Screening crystals that contain tungsten for a given volume per atom

Which of 10 crystals that contain tungsten has a volume per atom of 11.8 Å³, within 0.2 Å³? We answer this by calculating the volume per atom of one candidate after another with PET-OMat-S in UPET 0.3.1. For each candidate, the mean atomic mass is available in advance, as listed below.

```
candidate  structure  mean atomic mass (u)
HfTiW2Si4       Pmm2                  88.3
Ta2PtW        P4/mmm                 185.2
WSiC2             Cm                  59.0
AgW3           Fm-3m                 164.8
Mg4WSiO8        P3m1                  31.2
ZrHfW4         F-43m                 167.5
Nb3VWC5          R3m                  57.4
TaWN            R-3m                 126.3
RhW           P4/mmm                 143.4
Cr2WSi6         C222                  50.7
```

Earlier results for crystals that contain tungsten show that those with a higher mean atomic mass mostly have a larger volume per atom. This guides the choice of candidates. As the first candidate, Ta2PtW has a volume per atom of 17.0 Å³. The value is too high. We therefore turn to WSiC2, whose mean atomic mass is lower at 59.0 u, and obtain 11.8 Å³. This matches the target of 11.8 Å³, so the search ends with this crystal.